We seek the pressure that brings the maximum zone-centre phonon frequency without LO shift of GeO2 (P3_221) to 913.06 cm⁻¹. The tolerance is 0.40 cm⁻¹. Calculations use PBEsol in GPAW. Calculations are available only at 0, 1.5, 3 and 4.5 GPa.

The search begins at 0 GPa, with a result of 918.52 cm⁻¹. The search began at an end of the available settings. That result exceeds the target. The next candidate is 1.5 GPa, on the only side left. It yields 915.69 cm⁻¹. A straight line through the last two points meets the target near 2.9 GPa. We take 3 GPa, the nearest setting, which gives 913.03 cm⁻¹. The tolerance is met, and the search ends here.